## Selecting from crystals of space group I4mm that contain ruthenium by elastic constant C13

This search looks for a crystal with an elastic constant C13 of 170.2 GPa, within 3.0 GPa, among 13 crystals of space group I4mm that contain ruthenium. The elastic constant C13 is calculated with MACE-MPA-0 in MACE, one candidate at a time. The table below gives the known formation energy of each candidate. The values are taken from earlier calculations.

\begin{tabular}{lr}
\hline
candidate & formation energy (eV/atom) \\
\hline
Sr3HfRuO7 & -2.746 \\
VCoRuSi6 & -0.274 \\
CoCuRu & 0.216 \\
CoIrRuSi6 & -0.420 \\
Al3CuRu & -0.433 \\
BaSrRuO4 & -2.169 \\
TiAl2RuW & -0.419 \\
AlCoRu & -0.275 \\
CoNiRu & 0.143 \\
Co3IrRu & 0.091 \\
TiAlRu & -0.638 \\
Al2CoNiRu & -0.232 \\
Al2NiPtRu & -0.369 \\
\hline
\end{tabular}

Earlier results cover crystals of space group I4mm that contain ruthenium. They show that a higher formation energy mostly comes with a higher elastic constant C13. The workflow uses this to pick candidates.

1. The search starts with TiAlRu. The result is 112.4 GPa.
2. The result lies below the target. The search moves to a higher formation energy. The next candidate is CoNiRu, with 0.143 eV/atom. It yields 170.2 GPa.

This crystal is the one that was looked for. The search ends here.